Using r2SCAN in Quantum ESPRESSO 7.5, we look for the biaxial strain in the (0001) plane at which the band gap of B2PN (P3m1) equals 0.84 eV to within 0.03 eV. All structures used here were first relaxed with PBEsol. Keep in mind that calculations can be run only at -0.75, 0, +0.75 and +1.5 %, so the answer has to be one of these settings.

The first run, at +0.75 %, gives 0.69 eV.

Since the result is too low and the direction is not yet known, a second run follows at +1.5 %, giving 0.84 eV.

The result lies within the tolerance, which completes the search after two runs.